# A search by elastic constant C11 among crystals of space group P6/mmm

We search 9 crystals of space group P6/mmm for one whose elastic constant C11 equals 620 GPa within 10 GPa. Each candidate in turn gets a calculation with PET-MAD-S 1.6 in UPET. The following table collects the volume per atom of the candidates, as earlier calculations give it.

```
candidate  volume per atom (Å³)
LiInC12                    11.3
BaSb2                      36.7
LaAg3B2                    15.9
NaZn3Al                    17.3
ThRu3B2                    13.5
Nb4Cu3                     15.3
YH2Cl                      16.9
YSi2                       19.2
CaAl2                      22.5
```

Among crystals of space group P6/mmm, a larger volume per atom mostly goes with a lower elastic constant C11, as earlier results show. The search uses this to choose its candidates.

The search starts with CaAl2, whose elastic constant C11 comes out as 134 GPa. Since the value is too low, we choose LiInC12, with a smaller volume per atom of 11.3 Å³. The calculation gives 625 GPa. The crystal thus fulfils the condition, and the search ends after two runs.